We want to find the biaxial strain in the (001) plane that brings the volume per atom of Mo4Te2Se3S3 (Pm) to 20.1 Å³, give or take 0.1 Å³, using PET-MAD-S 1.6+D3(BJ) in UPET. Runs can be done at -3, -2, -1 and 0 %, but not at any setting in between or beyond.

The search begins at 0 %, with a result of 20.7 Å³.

The current result is too high. Given that stretching a crystal usually gives it more volume, the setting −2 % is the sensible next step, and it yields 20.1 Å³. This result is close enough, so no further runs are needed.